### Which of the crystals of space group P4/mmm has the wanted maximum zone-centre phonon frequency without LO shift

We search among 13 crystals of space group P4/mmm for one with a maximum zone-centre phonon frequency without LO shift of 340.09 cm⁻¹ within 30.00 cm⁻¹, computing one candidate after the other with PET-OMAD-S in UPET.

The table below lists the known mean atomic mass of each candidate.

| candidate | mean atomic mass (u) |
|---|---|
| Sr2TiSnO6 | 44 |
| K3I2Br | 75 |
| WSO6 | 39 |
| Al3NiCu2 | 44 |
| ZnAgPt2 | 141 |
| CaSnBi2 | 144 |
| Cs2YAgI6 | 122 |
| TiNbC2 | 41 |
| CoMo | 77 |
| CsKPb2I6 | 135 |
| ZrHf3N4 | 85 |
| Cu4BN2Cl | 41 |
| Rb2PtCl4 | 73 |

For crystals of space group P4/mmm, earlier results link a higher mean atomic mass mostly to a lower maximum zone-centre phonon frequency without LO shift. We pick candidates with this in mind. CoMo comes first. Its maximum zone-centre phonon frequency without LO shift is 240.30 cm⁻¹. Since the value is too low, we choose K3I2Br, with a lower mean atomic mass of 75 u, and obtain 133.12 cm⁻¹. K3I2Br goes against the rule of thumb and moves away from the target. The mean atomic mass alone does not decide, and we go on. We need a lower mean atomic mass and take Sr2TiSnO6, with 44 u. It returns 793.25 cm⁻¹. A linear estimate from the last two results suggests a mean atomic mass of roughly 65 u. The closest remaining candidate is Rb2PtCl4 (73 u), which yields 331.78 cm⁻¹. With this the target 340.09 cm⁻¹ is reached, and this crystal is our answer. The search uses four runs.